### Si2GeSn3N8 (Pm): the strain along [001] under uniaxial stress required for a prescribed band gap

The aim was to find the strain along [001] under uniaxial stress that brings the band gap of Si2GeSn3N8 (Pm) to 0.97 eV, within a tolerance of 0.01 eV, on the basis of PBE calculations carried out in VASP 6.6.1. Runs can be carried out only at -2, -1, 0, +1 and +2 %, with no intermediate settings.

The search starts at 0 % with a result of 1.03 eV.

As the value exceeds the target and one run alone gives no indication of direction, we tried -1 % next and obtained 1.08 eV.

A straight line through the last two runs reaches the target at about +1.2 %. The nearest available setting is +1 %, which gives 0.98 eV.

Since this is within the tolerance, the search is complete after three runs.

A full record of these runs, arranged in the order in which they were performed, is given in the table that follows.

| strain (%) | band gap (eV) |
|---|---|
| 0 | 1.03 |
| -1 | 1.08 |
| 1 | 0.98 |